Question: which of 11 single layers has an electron affinity of 5.60 eV, within 0.10 eV? The electron affinity is calculated with rev-vdW-DF2 in Quantum ESPRESSO, one candidate at a time. Known band gap, taken from earlier calculations, per candidate:

| candidate | band gap (eV) |
|---|---|
| Ge2BrN | 1.10 |
| InSe | 1.64 |
| Sn2SeS3 | 0.95 |
| GePbO2 | 2.40 |
| Hf2TiS6 | 0.70 |
| TlAuI4 | 0.70 |
| Bi2Se3 | 0.90 |
| GePbPBr | 0.77 |
| ZrSnF6 | 4.88 |
| Bi3SbTe6 | 0.90 |
| InBr | 2.55 |

For single layers, earlier results indicate that the electron affinity is mostly smaller where the band gap is larger. The search uses this to decide which candidate to try. First candidate: Bi3SbTe6, with 4.54 eV. That is too low. So the next candidate has a smaller band gap: Hf2TiS6, with 0.70 eV. It gives 5.65 eV. That matches 5.60 eV. Search done after two runs.